Tuning the density of Si5Ge2Sn3 (R3m) by biaxial strain in the (0001) plane

At what biaxial strain in the (0001) plane does Si5Ge2Sn3 (R3m) have a density of 4.57 g/cm³, within 0.01 g/cm³? Calculations with PET-OMAD-S in UPET answer this. Calculations are available only at the following settings: -4.5, -3, -1.5 and 0 %.

The search begins at 0 %, with a result of 4.37 g/cm³.
Given that stretching a crystal usually lowers its density, and that the present result is too low, the search continues with -3 %. The value there is 4.53 g/cm³.
The direction was right but the step too small. At -4.5 %, further on, the result is 4.57 g/cm³.
Here the result is close enough to 4.57 g/cm³ to fall within the tolerance, which ends the search.